A target band gap among crystals of space group C222 that contain oxygen

Among 15 crystals of space group C222 that contain oxygen, find one with a band gap of 2.542 eV to within 0.200 eV. Each candidate needs its own PBE calculation in VASP 6.6.1. Before these calculations, each crystal structure had been relaxed with PBEsol.

The table below gives the known mean atomic mass of each candidate.

<table>
<tr><th>candidate</th><th>mean atomic mass (u)</th></tr>
<tr><td>TiSi2O6</td><td>22.23</td></tr>
<tr><td>HfTi3O8</td><td>37.51</td></tr>
<tr><td>Zr2TiGeO8</td><td>35.91</td></tr>
<tr><td>TiGe2O6</td><td>32.12</td></tr>
<tr><td>ZrTi3O8</td><td>30.23</td></tr>
<tr><td>Zr2HfTiO8</td><td>44.73</td></tr>
<tr><td>Si2CO6</td><td>18.24</td></tr>
<tr><td>Ge2CO6</td><td>28.14</td></tr>
<tr><td>Hf2SnO6</td><td>63.52</td></tr>
<tr><td>ZrHfNb2O8</td><td>48.63</td></tr>
<tr><td>ZrHf2TiO8</td><td>52.01</td></tr>
<tr><td>ZrGe3O8</td><td>36.43</td></tr>
<tr><td>ZrSi2O6</td><td>27.04</td></tr>
<tr><td>Zr2TiNbO8</td><td>37.60</td></tr>
<tr><td>ZrHfMo2O8</td><td>49.13</td></tr>
</table>

Earlier results for crystals of space group C222 that contain oxygen show a pattern. Those with a higher mean atomic mass mostly have a smaller band gap. This guides our choice. Our first choice is ZrHfMo2O8. The calculation gives 0.000 eV. Too low. The next candidate should have a lower mean atomic mass. We take TiGe2O6 (32.12 u), which gives 4.124 eV. The last two results, joined by a straight line, point to a mean atomic mass of roughly 38.65 u. Next: Zr2TiNbO8 (37.60 u), result 0.000 eV. Drawing a straight line through the last two results suggests a mean atomic mass of about 34.22 u. Next is Zr2TiGeO8, which comes nearest with 35.91 u. It returns 2.893 eV. This is above the target. Next comes HfTi3O8, whose mean atomic mass is higher: 37.51 u. It gives 2.264 eV. A lower mean atomic mass should bring the value up. So we try ZrGe3O8, at 36.43 u. The result is 2.587 eV. This is the crystal we were looking for.